## Finding the biaxial strain in the (0001) plane that gives Ga3InS4 (P3m1) a prescribed minimum direct gap

Calculations with rev-vdW-DF2 in VASP are used to determine the biaxial strain in the (0001) plane at which the minimum direct gap of Ga3InS4 (P3m1) equals 1.361 eV, within 0.030 eV. The settings at which a calculation may be performed are restricted to -1, 0, +1 and +2 %.

At 0 %, the calculation yields 1.156 eV. A value below the target is obtained, and a second point is needed to see the trend. At +1 %, the result is 0.951 eV. From a linear estimate based on the last two results, the target should be reached near -1.0 %. The run is therefore made at -1 %, the closest setting available, and 1.368 eV is obtained. At -1 %, a value of 1.368 eV is found, which meets the target. The search is therefore complete.

The table below lists the runs described above, in the order in which they were performed.

```
strain (%),minimum direct gap (eV)
0,1.156
1,0.951
-1,1.368
```